### Search among crystals of space group I4/mcm for a target maximum zone-centre phonon frequency without LO shift

This section searches 14 crystals of space group I4/mcm for a maximum zone-centre phonon frequency without LO shift of 648.40 cm⁻¹ ± 30.00 cm⁻¹. Calculations use MACE-MPA-0 in MACE, one candidate at a time. The table lists the volume per atom of every candidate, taken from earlier calculations.

| candidate | volume per atom (Å³) |
|---|---|
| CaRuO3 | 11.848 |
| GaInS3 | 20.529 |
| KInS2 | 26.797 |
| CaZrO3 | 13.685 |
| ZrZnO3 | 13.023 |
| CaOsSe3 | 22.168 |
| CaTiO3 | 11.521 |
| Zr2Cu | 19.436 |
| AlGaS2 | 21.056 |
| Ga2Ge | 19.920 |
| SrCu2P2O6 | 14.327 |
| Th2GaH4 | 13.423 |
| Mg2Ni | 17.354 |
| NaGaSe2 | 24.304 |

For crystals of space group I4/mcm, earlier results indicate that the maximum zone-centre phonon frequency without LO shift is mostly lower where the volume per atom is larger. Candidates are selected accordingly. AlGaS2 is calculated first. Result: 461.22 cm⁻¹. This is too low, so a crystal with a smaller volume per atom is next: Mg2Ni, with 17.354 Å³. It gives 265.44 cm⁻¹. For Mg2Ni, the deviation from the target increased despite the trend in volume per atom. The rule of thumb does not hold in every case. Since the value is below the target, CaRuO3 is chosen for its smaller volume per atom (11.848 Å³). Result: 660.69 cm⁻¹. Search complete: this crystal meets 648.40 cm⁻¹.